The target was a lattice parameter a of 3.150 Å, within 0.001 Å, for ZnSiN2 (P-6m2), to be reached by choosing the pressure. The calculations were done with rev-vdW-DF2 in VASP. The calculations could be set up only at the following settings: 0, 2, 4 and 8 GPa.

The search began at 0 GPa, which gave 3.178 Å. The value so far was too high. Since pressure usually shortens the lattice parameters, the next run used 4 GPa, which gave 3.163 Å. From the last two runs, a linear estimate placed the target near 7.5 GPa. The closest setting that could be used was 8 GPa, where the value was 3.151 Å. The result matched the target of 3.150 Å within the tolerance, and no further runs were made.